Using share of Si replaced by Mg to steer Si7Ge (Cm) toward a chosen distance to the site's neighbours

This search concerns Si7Ge (Cm): which share of Si replaced by Mg gives a distance to the site's neighbours of 2.3750 Å, within 0.0100 Å? Each run is a PET-OMat-S calculation in UPET. Only the settings 0, 3.57, 7.14 and 14.29 % are available, so the search is limited to these values.

Run one is at 7.14 %. It gives 2.5857 Å.
Too high so far. To learn which way to move, we add a run at 3.57 %, which gives 2.5761 Å.
This moved in the right direction, though not far enough. The next run is further on, at 0 %, and gives 2.3733 Å.
That is within the tolerance, and the search ends after three runs.